Calculations with PBEsol in VASP are used to find at which pressure the volume per atom of Si2Ge3C (Imm2) comes to 17.648 Å³, within 0.100 Å³. Runs could be performed at 0, 5, 10 and 15 GPa and at no other settings.

Starting at 15 GPa, the value obtained is 15.656 Å³.

Here the value was too low, and pressure lowers the volume per atom. The next setting chosen on that basis was 10 GPa, giving 16.188 Å³.

The last two runs, joined by a straight line, point to about -3.7 GPa. The closest available setting, 0 GPa, gives 17.606 Å³.

The result falls within the tolerance, which concluded the search.